Which of 12 films that contain iodine has a surface energy of 0.12 J/m², within 0.02 J/m²? To answer this, we calculate the surface energy of one candidate after another with MACE-MPA-0 in MACE 0.3.16.

The table below lists the mean nearest-neighbour distance of the candidates, as obtained in earlier calculations.

\begin{tabular}{lrrr}
\hline
candidate & crystal structure & film & mean nearest-neighbour distance (Å) \\
\hline
BiSI(010) & Pnma & 6.3 Å & 2.73 \\
K4I2O(100) & I4/mmm & 8.0 Å & 2.87 \\
BiSeI(010) & Pnma & 6.3 Å & 2.85 \\
TlPbI3(110) & Cmcm & 4.4 Å & 3.21 \\
KI(001) & rock salt & 14.4 Å & 3.57 \\
Cs2TeI6(111) & Fm-3m & 13.4 Å & 3.24 \\
MgScSe2I(100) & I-4m2 & 6.4 Å & 2.64 \\
CsIBr2(11-20) & R-3m & 12.8 Å & 3.00 \\
Ca2IN(11-20) & R-3m & 7.5 Å & 2.53 \\
Ni2PI(100) & Pmn2\_1 & 5.2 Å & 2.27 \\
SrBiIO2(100) & Cmcm & 11.7 Å & 2.48 \\
CsI(110) & rock salt & 16.7 Å & 3.83 \\
\hline
\end{tabular}

The choice is guided by a tendency seen in earlier results for films that contain iodine: a larger mean nearest-neighbour distance mostly goes with a lower surface energy.

The first candidate is MgScSe2I(100). Its surface energy comes out as 0.37 J/m². This is too high, so a crystal with a larger mean nearest-neighbour distance is taken next: TlPbI3(110), with a mean nearest-neighbour distance of 3.21 Å. It gives 0.16 J/m². A straight line through the last two results puts the target at a mean nearest-neighbour distance of about 3.32 Å. Of the remaining candidates, Cs2TeI6(111) comes nearest (3.24 Å), and it gives 0.04 J/m². Let us summarize the search. Following its rule and the results gathered, one expects the desired crystal to have a mean nearest-neighbour distance no lower than 3.21 Å and no higher than 3.24 Å. Inspection of the remaining candidates shows that none has a mean nearest-neighbour distance in this interval, so the search yields no crystal. For comparison, TlPbI3(110) gave the closest value, 0.16 J/m², over the three runs carried out.